## Tuning the volume per atom of Li5BrCl4 (I4/mmm) by pressure

We searched for the pressure that brought the volume per atom of Li5BrCl4 (I4/mmm) to 13.3 Å³, to within 0.2 Å³, using PW91 calculations in VASP. Only a fixed set of settings was available for the simulations: 0, 4, 8, 12 and 16 GPa.

At 0 GPa, the starting point, the result was 17.8 Å³. The value so far was too high. Since pressure lowers the volume per atom, the next run used 8 GPa, which gave 14.9 Å³. Drawing a straight line through the two latest results suggested about 12.4 GPa. The nearest setting, 12 GPa, gave 14.1 Å³. Fitting a straight line to the last two runs gave an estimate of about 16.0 GPa. The closest available setting was 16 GPa, and it yielded 13.4 Å³. That settled it. The result lay within the tolerance, and four runs had been enough.